Using Quantum ESPRESSO 7.5 with PBE, runs at several values of the biaxial strain in the (0001) plane are made until the mean nearest-neighbour distance of ZnS (wurtzite) is within 0.0010 Å of 2.3549 Å. Runs are available only at the following settings: -1, 0, +1 and +2 %.

The first run, at +1 %, gives 2.3631 Å.

Going to 0 % is the natural next step, because the value is too high and stretching a crystal usually moves its atoms apart. The run at 0 % gives 2.3550 Å. That is within the tolerance of the target, so the search ends after two runs in total.